At which strain along [001] under uniaxial stress does the uniaxial stress of TaMo3S8 (Imm2) come to -1.5 GPa, to within 0.1 GPa? This is answered here by GFN1-xTB calculations using tblite. No settings other than -1, -0.5, +0.5 and +1 % are available for runs.

A first calculation is made at -0.5 %, with the result -0.7 GPa. Because more stretching needs more tensile stress, a value that is too high indicates on which side the search should continue. Accordingly, -1 % is tried next, and -1.5 GPa is obtained. The result agrees with the target, -1.5 GPa, to within the tolerance. The search is therefore stopped.